Which of 11 crystals that contain aluminium attains a formation energy of -1.681 eV/atom, within a tolerance of 0.060 eV/atom? Candidates are calculated in turn, at the PET-MAD-S 1.6 level in UPET.

Previous calculations provide the mean nearest-neighbour distance for all of the candidates. These values are given below.

\begin{tabular}{lr}
\hline
candidate & mean nearest-neighbour distance (Å) \\
\hline
NaAlF4 (Cmcm) & 1.8791 \\
Al2In3As2P3 (Imm2) & 2.4758 \\
BaAl4PbTe8 (P422) & 2.7671 \\
Al2GaAs3 (P3m1) & 2.4559 \\
TaAl2 (P6\_422) & 2.7170 \\
AlPd (CsCl type) & 2.6426 \\
Al2In2Sb2AsP (Pmm2) & 2.5557 \\
AlGa3Sb4 (P3m1) & 2.6612 \\
Al4In2PN5 (P3m1) & 1.9508 \\
AlGaSbP (P3m1) & 2.4543 \\
ScAl2N3 (Cm) & 1.9188 \\
\hline
\end{tabular}

Earlier results for crystals that contain aluminium show that those with a larger mean nearest-neighbour distance mostly have a higher formation energy, and this guides the choice of candidate.

1. We begin with Al2In2Sb2AsP, which gives -0.326 eV/atom.
2. The value lies above the target, and Al4In2PN5, whose mean nearest-neighbour distance of 1.9508 Å is smaller, is tried next. The result is -0.841 eV/atom.
3. To lower the result, a candidate with a smaller mean nearest-neighbour distance is needed, and NaAlF4 (1.8791 Å) is calculated next, giving -3.630 eV/atom.
4. Of the candidates not yet calculated, ScAl2N3, with a mean nearest-neighbour distance of 1.9188 Å, lies nearest to the linear estimate of 1.9292 Å. It gives -1.682 eV/atom.

The target of -1.681 eV/atom is matched to within the tolerance, and the search among the crystals stops here.